The biaxial strain in the (0001) plane at which the mean nearest-neighbour distance of In2Se3 (P-3m1) comes to 2.689 Å, within 0.002 Å, is sought. Calculations were performed with r2SCAN+D3(BJ) in VASP. No settings other than -2.4, -1.6, -0.8 and 0 % were considered in the calculations.

The search is started at 0 %, where 2.702 Å is obtained.
The next run used −0.8 %, which gave 2.694 Å. This setting was chosen on the side indicated by physics, since stretching a crystal usually moves its atoms apart and the preceding value was too high.
A linear estimate through the last two results gives about −1.30 %. The closest available setting, −1.6 %, is used next and yields 2.686 Å.
Between the neighbouring settings −1.6 % and −0.8 % the result passes through the target 2.689 Å, but neither setting gives a value within the tolerance. A straight line through the two results meets the target at about −1.30 %. The closer setting is −1.6 %, with 2.686 Å.